I searched 10 crystals that contain cadmium for a formation energy of -0.27 eV/atom, allowing 0.05 eV/atom. The calculations were made with MACE-MPA-0 in MACE, one candidate after another.

The following table gives the mean nearest-neighbour distance of the candidates, taken from earlier calculations.

| candidate | mean nearest-neighbour distance (Å) |
|---|---|
| Cd2CuSnO4 (Pmm2) | 2.09 |
| Mg2Zn2CdS5 (R3m) | 2.41 |
| CaAl8CdCo2 (Cmmm) | 2.53 |
| MgZn2CdO4 (R3m) | 2.02 |
| Cd7Pb (P4/mmm) | 3.18 |
| Mn2GaCdNi4 (R-3m) | 2.49 |
| Zn7CdS8 (P3m1) | 2.37 |
| Ga2CdSnO6 (P-6m2) | 2.04 |
| MnCd3Te4 (Pmm2) | 2.82 |
| Zn2Cd2SeS3 (P3m1) | 2.44 |

Among crystals that contain cadmium, a larger mean nearest-neighbour distance has mostly gone together with a higher formation energy in earlier results, and this guided the search.

Starting with Zn7CdS8, I obtained a formation energy of -0.78 eV/atom.

As the value was too low, I moved to CaAl8CdCo2, whose mean nearest-neighbour distance of 2.53 Å is larger. It gave -0.27 eV/atom.

This is the crystal I was looking for, so the search ends here.